At what pressure does the mean nearest-neighbour distance of Si2GeC (P3m1) reach 2.010 Å, within 0.002 Å? To be settled by PBEsol calculations in VASP. Possible settings for the runs: 0, 2, 4 and 6 GPa only.

Starting at 4 GPa gives 2.013 Å.

The result is too high, and pressure usually brings the atoms closer together. Moved to 6 GPa accordingly, which gives 2.004 Å.

The target of 2.010 Å lies between the results of the neighbouring settings 4 GPa and 6 GPa. Both fall outside tolerance, so the search stops here. 4 GPa is the nearer, at 2.013 Å. A straight line between them meets the target at roughly 4.7 GPa.